This search looks for the biaxial strain in the (001) plane at which the mean nearest-neighbour distance of Ga2InAs3 (I-4m2) equals 2.537 Å, to within 0.001 Å. All runs are done with CHGNet 0.3.0 in the chgnet package. A run can be set up at -0.8, 0, +0.8 and +1.6 %, but not at any other setting.

At 0 %, the first value is 2.531 Å.

The current result is too low, and stretching a crystal usually moves its atoms apart. The search therefore continues with +1.6 %, which gives 2.538 Å.

This is within the tolerance, and the search ends after two runs.

If one interpolates between the runs, exactly 2.537 Å falls at about +1.371 %.